The task is to find which of 11 crystals that contain magnesium has a band gap of 3.019 eV, within 0.100 eV. The band gap is calculated for one candidate at a time, with LDA in Quantum ESPRESSO 7.5. The geometries were taken from an earlier relaxation with HSE06, a method different from the one used here. What we know beforehand is the mean atomic mass of every candidate, listed here:

\begin{tabular}{lr}
\hline
candidate & mean atomic mass (u) \\
\hline
Mg2AsP7 (P1) & 34.04 \\
Mg2SiGeO6 (C2/m) & 24.53 \\
MgGeO3 (Cmcm) & 28.99 \\
MgGeSbAs (I2\_12\_12\_1) & 73.40 \\
MgGeSb2 (I-42d) & 85.11 \\
MgZn2CdS4 (I-42m) & 49.46 \\
CaMg2S3 (P-3m1) & 30.81 \\
MgAg2GeSe2S2 (Fmm2) & 66.84 \\
MgGeAs2 (I-42d) & 61.69 \\
CaMg2Se3 (P-3m1) & 54.27 \\
MgSiAs2 (I-42d) & 50.56 \\
\hline
\end{tabular}

Within crystals that contain magnesium, those with a higher mean atomic mass have in earlier results mostly shown a smaller band gap, so the mean atomic mass serves as a guide when choosing among the candidates.

1. Beginning with MgGeAs2, we find a band gap of 0.583 eV.
2. That is too low, so the next candidate should have a lower mean atomic mass: Mg2SiGeO6, with 24.53 u, which gives 3.821 eV.
3. Drawing a straight line through the last two results, we expect the target near a mean atomic mass of 33.73 u. The closest remaining candidate is Mg2AsP7 (34.04 u), which yields 0.333 eV.
4. A straight line through the last two results puts the target at a mean atomic mass of about 26.72 u. Of the candidates left, MgGeO3 comes nearest with 28.99 u, and it gives 2.955 eV.

With 2.955 eV, MgGeO3 meets the target of 3.019 eV, and the search ends after four runs.